For InAgPCl (P-6m2) we are looking for the pressure that gives a Fermi velocity of 5.420 ×10⁵ m/s, with a tolerance of 0.020 ×10⁵ m/s. The calculations use PBE in ABINIT. The settings we can run are 0, 2, 4 and 6 GPa, and those are the only ones available to us.

The first run is at 0 GPa, and it gives 5.095 ×10⁵ m/s.

Starting at the edge of the available settings gave a value below what we want. Nothing lies past that edge, so the search can only continue inward, with 4 GPa. That run gives 5.432 ×10⁵ m/s. Close enough, so no further runs are needed.